To find the pressure at which WTeS (P-6m2) has a volume per atom of 18.79 Å³, within 0.08 Å³, a series of PBE+D3(BJ) calculations was run in GPAW 26.7.0. Only the settings 0, 1.5, 3 and 6 GPa were available for the runs.

The first run, at 1.5 GPa, gives 19.91 Å³. At this point the result is too high. It is known that pressure lowers the volume per atom. This points the search toward 3 GPa, where the value is 19.50 Å³. According to a straight line through the previous two runs, the target lies at about 5.6 GPa. At 6 GPa, the setting closest to this, the calculation gives 18.84 Å³. Since this falls within the tolerance, the search is finished.